The goal was to find, among 12 crystals that contain tellurium, a crystal with a density of 5.759 g/cm³, give or take 0.100 g/cm³. Candidates were calculated one by one with HISS in the unnamed code.

For each candidate, the mean atomic mass was known beforehand:

| candidate | mean atomic mass (u) |
|---|---|
| NaZn2AlTe4 (I-42m) | 86.39 |
| PdTeSe (P3m1) | 104.33 |
| Ga2Ag2TeSe3 (C2) | 89.96 |
| LuTe (WC type) | 151.28 |
| GaInTe2 (I4/mcm) | 109.94 |
| AgInTe2 (I-42d) | 119.47 |
| Zn2AlAgTe4 (I-42m) | 97.00 |
| YTe (WC type) | 108.25 |
| TiTe (WC type) | 87.73 |
| Pb6Te3SeS2 (Pmmm) | 147.42 |
| CdAg2SnTe3S (Cc) | 107.71 |
| CdAu2PbTeS3 (Cm) | 117.17 |

This rule held for crystals that contain tellurium in earlier results: those with a higher mean atomic mass mostly had a higher density. It shaped the order of the search. The calculation for NaZn2AlTe4, the first candidate, gave 4.620 g/cm³. Since the value was below the target, PdTeSe was tried next, with a higher mean atomic mass of 104.33 u. The result was 7.894 g/cm³. The last two points, on a straight line, placed the target at a mean atomic mass of about 92.63 u. Among those left, Ga2Ag2TeSe3 with 89.96 u came closest. Its result was 5.724 g/cm³. With that result, the search had found its crystal after three runs.